I wanted to find the pressure at which the volume per atom of Be4Te3Se (P-4m2) reaches 19.190 Å³, within 0.080 Å³, using PBEsol calculations in VASP 6.6.1. Calculations can be carried out at 0, 2, 4 and 6 GPa and at no other setting.

I began with a run at 0 GPa, which gave 20.760 Å³. At this point the result is too high. I know that pressure lowers the volume per atom, so the next setting to try is 2 GPa. It gave 20.158 Å³. From a straight line through the last two runs I expected the target near 5.2 GPa. The run at 6 GPa, the nearest setting, gave 19.164 Å³. The result lies within the tolerance of the target, so no further runs are needed.

The table below lists all runs described above in the order in which I made them.

| pressure (GPa) | volume per atom (Å³) |
|---|---|
| 0 | 20.760 |
| 2 | 20.158 |
| 6 | 19.164 |